Target bulk modulus within a set of crystals of space group Pm-3m

Using r2SCAN+rVV10 in VASP, we calculate the bulk modulus of 11 crystals of space group Pm-3m one by one until one reaches 205.5 GPa within 6.0 GPa.

The mean nearest-neighbour distance of each candidate is known from earlier calculations:

| candidate | mean nearest-neighbour distance (Å) |
|---|---|
| SbO | 2.305 |
| Sc3PbB | 2.528 |
| Sb | 3.075 |
| Bi | 3.241 |
| La3InO | 2.742 |
| LaB6 | 1.856 |
| LaRh3B | 2.302 |
| Ca3BiN | 2.644 |
| LuB6 | 1.807 |
| Hf3NbO8 | 2.168 |
| YB6 | 1.820 |

Among crystals of space group Pm-3m, a larger mean nearest-neighbour distance has mostly gone with a lower bulk modulus in earlier results, and the choice follows this. Run 1, Hf3NbO8: 284.3 GPa. Since the value is too high, we pick La3InO, whose mean nearest-neighbour distance is larger at 2.742 Å. The result is 72.6 GPa. A straight line through the last two results meets the target at a mean nearest-neighbour distance of about 2.382 Å, so we calculate SbO, the nearest remaining at 2.305 Å, and get 121.5 GPa. The result is below the target, so the next candidate has a smaller mean nearest-neighbour distance. LaRh3B, at 2.302 Å, gives 183.8 GPa. With all four runs done, the search has not reached its target of 205.5 GPa. The mean nearest-neighbour distance sought should fall between 2.168 Å and 2.302 Å, as the results and the search rule indicate, but the untried candidates all lie outside that range. The closest value, 183.8 GPa, belongs to LaRh3B.